Target: a density of 5.51 g/cm³ for Ga2Se3 (P6_122), within 0.04 g/cm³. Variable: pressure. Method: PBEsol in the unnamed plane-wave code. Runs can be made only at 0, 1.5, 3, 4.5 and 6 GPa. Settings in between cannot be run.

The search begins at 0 GPa, with a result of 5.08 g/cm³.

Because pressure raises the density and the current value is too low, the next setting to try is 3 GPa. This yields 5.48 g/cm³.

That meets the tolerance, and the search stops after two runs.